At which biaxial strain in the (001) plane does the volume per atom of AlIn4As4P (Cm) reach 26.711 Å³, within 0.040 Å³? Calculations with PBEsol in VASP answer this. Settings other than -1, 0, +1 and +2 % are not available.

A first run at 0 % yields 26.431 Å³. The value so far is too low. Since stretching a crystal usually gives it more volume, the next setting is +1 %, which gives 26.713 Å³. The result is within the tolerance, so the search stops here, after two runs.